## Matching a required minimum direct gap within crystals that contain oxygen

The minimum direct gap of 13 crystals that contain oxygen is calculated one candidate at a time, with LDA in VASP, until one reaches 2.46 eV within 0.09 eV. Earlier calculations provide the formation energy listed below for each candidate.

```
candidate             structure  formation energy (eV/atom)
Ba3VGa3Si2O14              P321                     -2.9011
HfSn2Pb3O9                 Cmmm                     -2.1176
PbZrO3         cubic perovskite                     -2.7809
ZrTi3O8                    Cmmm                     -3.5167
Ba2ZrTiO6                  Pmm2                     -3.6371
Bi2SO2                   I4/mmm                     -1.2452
AlInO3                      R32                     -2.6250
CeTeO              half-Heusler                     -1.2810
W3MoO12                  P4/mmm                     -2.4114
Zn2AlInO5              P6_3/mmc                     -2.2547
Sr3ZrHfTiO9                Amm2                     -3.6713
LiTiPO5                    Pnma                     -2.9890
ZrSiGe2O8                  C2/m                     -2.7054
```

Earlier results for crystals that contain oxygen show that a higher formation energy mostly goes with a smaller minimum direct gap. This guides the choice of candidates.

1. Starting with CeTeO gives a minimum direct gap of 0.83 eV.
2. The result lies below the target, so ZrSiGe2O8 is tried next, as its formation energy is lower (-2.7054 eV/atom). It gives 2.42 eV.

That is close enough to the target, and this crystal is the one looked for.